# Crystals of three elements: locating a target transverse speed of sound

Problem: find one of 10 crystals of three elements with a transverse speed of sound of 3.86 km/s, allowing 0.09 km/s. Calculations use PBEsol+U in VASP, one candidate at a time.

Values of volume per atom for the candidates, known from earlier calculations, are given in the table.

```
candidate                  volume per atom (Å³)
CuAgSe (Cmcm)                             19.15
ScNiP (half-Heusler)                      14.39
Zn2TeSe (P3m1)                            24.43
PbTiO3 (cubic perovskite)                 12.30
TiSiO4 (I-4m2)                            10.26
Cd2SeO (P-4m2)                            21.11
FePI (Pmn2_1)                             17.49
HgZnTe2 (P-4m2)                           30.91
FeAsI (Pmn2_1)                            18.98
ScNiBi (half-Heusler)                     19.09
```

In earlier results for crystals of three elements, crystals with a larger volume per atom mostly have a lower transverse speed of sound. This rule, which applies to crystals of three elements, directs the search. The first candidate is FePI. Its transverse speed of sound comes out as 3.28 km/s. This is too low, so a crystal with a smaller volume per atom is tried next: ScNiP, whose volume per atom is 14.39 Å³. It gives 3.84 km/s. This crystal is the one sought, and the search ends.